**Tuning the volume per atom of TiO2 (rutile) by uniaxial strain along z**

The question considered here is the uniaxial strain along z at which TiO2 (rutile) attains a volume per atom of 10.37 Å³, with a tolerance of 0.01 Å³. Calculations with PBEsol, carried out in the unnamed plane-wave code, are used to answer it. Calculations are available only at 0, +0.6, +1.2, +1.8, +2.4 and +3 %.

The search begins at +0.6 %, where the result is 10.39 Å³. So far the result is too high. It is known that stretching a crystal usually gives it more volume. The search therefore moves to 0 %, and the result there is 10.33 Å³. The target of 10.37 Å³ lies between the results for 0 % and +0.6 %, which are neighbouring settings, but neither result is within the tolerance. The closer of the two is +0.6 %, with 10.39 Å³. Linear interpolation between the two results reaches the target at about +0.40 %.